Finding the right strain along a shortest lattice vector under uniaxial stress for the effective electron mass of Pt2SnTe3SeS2 (single layer)

For Pt2SnTe3SeS2 (single layer), we want an effective electron mass of 1.121 mₑ (within 0.020 mₑ) and ask which strain along a shortest lattice vector under uniaxial stress gives it. Calculations with r2SCAN+rVV10 in VASP were used to find out. The calculations could be done at -2.4, -1.2, 0 and +1.2 % only.

The first run, at 0 %, gives 0.983 mₑ. This is too low, and one run cannot tell us which way to go, so we tried +1.2 % next. It gives 1.124 mₑ. This is close enough to 1.121 mₑ, and we are done after two runs.